At which strain along [001] under uniaxial stress does the volume per atom of W (bcc) come to 16.22 Å³, within 0.01 Å³? Calculations with rVV10 in VASP 6.6.1 give the answer. Keep in mind that runs exist for -3, -2, -1 and 0 % only.

Starting at -1 %, we obtain 16.36 Å³. Given that the value is too high and that stretching a crystal usually gives it more volume, the appropriate next setting is -2 %. It yields 16.30 Å³.

A straight line through the last two runs reaches the target at about -3.3 %. The nearest setting available is -3 %, which gives 16.23 Å³. That is close enough to the target of 16.22 Å³, and the search ends after three runs.